### The biaxial strain in the (001) plane at which NbMoC2 (Pmm2) reaches a given density

To find the biaxial strain in the (001) plane at which NbMoC2 (Pmm2) has a density of 8.181 g/cm³ (within 0.008 g/cm³), calculations were run with PBEsol using VASP. Within this data set, results can only be looked up at -0.5, 0, +0.5 and +1 %.

The first run, at 0 %, gives 8.235 g/cm³. So far the value is too high. It is known that stretching a crystal usually lowers its density. This points to +0.5 % as the next setting, and the run there gives 8.182 g/cm³. Since this falls within the tolerance, the search is complete.